### Which of the crystals of space group I-4m2 has the target mean nearest-neighbour distance?

The aim is to find, among 9 crystals of space group I-4m2, one whose mean nearest-neighbour distance is 2.437 Å to within 0.030 Å. Each candidate is calculated in turn with PBEsol+D3, using GPAW. Below is the mean atomic mass for all candidates, known before the search starts.

| candidate | mean atomic mass (u) |
|---|---|
| Si3GeC2 | 30.2 |
| Ga3SbAs2 | 80.1 |
| AlIn2Sb2P | 88.5 |
| AlGa2As3 | 65.2 |
| Cd3Te2Se | 111.9 |
| Zn3Te2Se | 88.4 |
| Mg3Te2Se | 67.8 |
| GaIn2P3 | 65.4 |
| GaB2PN2 | 25.1 |

Past results for crystals of space group I-4m2 point the way: a higher mean atomic mass has mostly come with a larger mean nearest-neighbour distance, and the choice follows from that.

To start, we calculate Si3GeC2 and get 1.986 Å. Below the target. Mg3Te2Se has a higher mean atomic mass, 67.8 u, and gives 2.662 Å. A linear estimate based on the last two results gives a mean atomic mass of roughly 55.3 u. Among those left, AlGa2As3 is closest at 65.2 u. Its result is 2.448 Å. So this is the one, and no further candidates need checking.